Among 10 crystals that contain sulfur, we searched for one with a longitudinal speed of sound of 2.94 km/s, within 0.06 km/s, calculating one candidate at a time with UPET 0.3.1 at the PET-OMat-S+D3(BJ) level. The mean atomic mass of each candidate, which was already known, is listed in the following table.

```
candidate           mean atomic mass (u)
Sr4Se3S (Pm-3m)                    77.43
Cd6TeS5 (P31m)                     80.20
K8SeS3 (Pm-3m)                     40.66
LaScB2S6 (R-3)                     39.78
Zn3TeS2 (P3m1)                     64.64
Hg6TeS5 (P31m)                    124.29
Cd4TeSe2S (Pm)                     95.91
Na4SeS5 (Cm)                       33.12
Mg2CdHgSeS3 (Amm2)                 67.10
Zn6TeS5 (P31m)                     56.68
```

For crystals that contain sulfur, earlier results indicate that the longitudinal speed of sound is mostly lower where the mean atomic mass is higher. We use this to guide the choice.

We began with Cd4TeSe2S, whose longitudinal speed of sound comes out as 3.51 km/s. With the result above the target, we turned to Hg6TeS5, whose mean atomic mass of 124.29 u is higher, and found 2.98 km/s. This matches the target of 2.94 km/s within the tolerance, so this crystal is the one in question.